This search aimed to find the share of Ti replaced by Hf that brings the lattice parameter b of TiSi2 (Fddd) to 8.321 Å, within 0.005 Å. All runs used PET-MAD-S 1.6 in UPET. Calculations could be set up at 0, 8.33, 12.5 and 25 % and at no other settings.

At 8.33 %, the first calculation gave 8.248 Å.

Because the value was too low and one run gave no direction, we made a second run at 12.5 %. It came out at 8.267 Å.

A straight line through the last two runs reached the target at about 24.4 %. The nearest available setting was 25 %, which gave 8.322 Å.

That result met the target of 8.321 Å, and no further runs were made.